Calculations with HSE06 in Quantum ESPRESSO were used to find the pressure at which SiC (wurtzite) has a minimum direct gap of 5.239 eV, within 0.009 eV. Structural relaxation had been carried out beforehand with PBEsol. Calculations are restricted to the settings 0, 5, 10, 15 and 20 GPa, and no others can be run.

First, a run at 0 GPa was made, giving 5.099 eV.

Since the first run already used an extreme setting and its value came out too low, the search could only continue in one direction. The next run was made at 10 GPa, which gave 5.199 eV.

A straight line through the last two runs reaches the target at about 14.0 GPa. The nearest available setting, 15 GPa, was run next and gave 5.244 eV.

This lies within the tolerance, and the search was stopped after three runs.